The aim is to find which of 14 crystals of four elements has a band gap of 2.0 eV, within 0.2 eV. The band gap is calculated for one candidate at a time with rSCAN in GPAW. Geometries come from a prior relaxation with PBEsol. The mean atomic mass is already known for every candidate and is listed below.

```
candidate           mean atomic mass (u)
TaMo2CN2 (P-6m2)                      69
CoNiSiGe (P4mm)                       55
Cs4HfPbCl12 (R-3m)                    75
Cs2NaScCl6 (Fm-3m)                    55
ScAlIn2O6 (R3)                        40
Li2BeSiO4 (Pc)                        14
Al4TeSeS2 (Pm)                        47
LuScTa2O8 (P2)                        59
ZrSiGeO6 (P2)                         32
TiSiCO6 (P2)                          20
LaYSi2O7 (C2)                         36
TiTaSi2Ge2 (C2)                       72
AlGaInSb3 (Cm)                        96
LaCdCuAu (F-43m)                     128
```

The candidates are crystals of four elements. For such crystals of four elements, earlier results link a higher mean atomic mass with a smaller band gap in most cases. The choice relies on this link.

Li2BeSiO4 is calculated first and gives 6.8 eV. The result is too high, so the next candidate has a higher mean atomic mass: Cs4HfPbCl12, at 75 u. It gives 2.0 eV. The result matches the target of 2.0 eV within the tolerance, so this crystal is the one sought.